Adjustment of share of Cd replaced by Hg to reach a chosen density of states near the Fermi level for CdO (rock salt)

This section determines the share of Cd replaced by Hg at which the density of states near the Fermi level of CdO (rock salt) reaches 0.09 states/eV per atom, within 0.01 states/eV per atom. The answer is obtained from r2SCAN calculations in the unnamed code. The available runs are restricted to the settings 25, 50, 75 and 100 %.

At 100 %, the first run yields 0.36 states/eV per atom. Because the initial run was made at the extreme setting and its value was too high, the search could continue in one direction only. At 50 % the value is 0.18 states/eV per atom. A straight line through the last two runs reaches the target at about 25 %. The nearest available setting is 25 %, which gives 0.10 states/eV per atom. The value is within the tolerance of the target, so the search stops here, after three runs in total.

Listed in chronological order, the runs were as follows.

<table>
<tr><th>share replaced (%)</th><th>DOS within 0.4 eV of the Fermi level (states/eV per atom)</th></tr>
<tr><td>100</td><td>0.36</td></tr>
<tr><td>50</td><td>0.18</td></tr>
<tr><td>25</td><td>0.10</td></tr>
</table>